To pin down the biaxial strain in the (001) plane at which Mo2B (I4/mcm) had a volume per atom of 11.90 Å³, within 0.01 Å³, a series of PBEsol runs was made in VASP 6.6.1. Only a fixed set of settings was available for the simulations: -0.5, 0, +0.5 and +1 %.

At +0.5 %, the starting point, the result was 12.03 Å³. The value so far was too high. Since stretching a crystal usually gives it more volume, the next run used -0.5 %, which gave 11.90 Å³. That was close enough to 11.90 Å³, and the search ended after two runs.